**Finding a crystal with a target ionisation energy among sheets that contain hafnium**

Among 10 sheets that contain hafnium, I look for an ionisation energy of 5.78 eV within 0.05 eV. Each candidate is calculated in turn with r2SCAN in GPAW. All structures were relaxed with PBE+D3(BJ) prior to the calculations reported here.

For each candidate, earlier calculations provide the band gap, which I list below.

| candidate | form | band gap (eV) |
|---|---|---|
| HfSe2 | parallel, Se over Se | 0.743 |
| HfSnSe4 | single layer | 0.902 |
| HfSn3Se8 | single layer | 0.327 |
| ZrHfS4 | single layer | 1.434 |
| HfO2 | single layer | 5.424 |
| Hf2TiSe6 | 2 layers | 0.236 |
| Hf3Te2SeS3 | single layer | 0.392 |
| HfTeS | parallel, S over Hf | 0.233 |
| Hf2TiS6 | 2 layers | 0.764 |
| HfS2 | 4 layers | 1.393 |

Among sheets that contain hafnium, a larger band gap has mostly gone with a higher ionisation energy in earlier results, and I rely on this to choose among the candidates. HfS2 is calculated first and gives 6.61 eV. The value lies above the target, so I select HfTeS, with a smaller band gap of 0.233 eV. I find 5.47 eV. From a linear estimate based on the last two results, I expect the target near a band gap of 0.548 eV. The nearest remaining candidate is Hf3Te2SeS3, at 0.392 eV, which yields 5.15 eV. Against expectation, Hf3Te2SeS3 moves the result away from the target. The band gap clearly does not tell the whole story. With the result below the target, I move to HfSnSe4, whose band gap of 0.902 eV is larger. The calculation gives 6.10 eV. Following a straight line through the last two results, the target should lie near a band gap of 0.730 eV. The closest remaining candidate, HfSe2 at 0.743 eV, gives 5.79 eV. The value agrees with 5.78 eV within the tolerance, so this crystal is the answer to the search.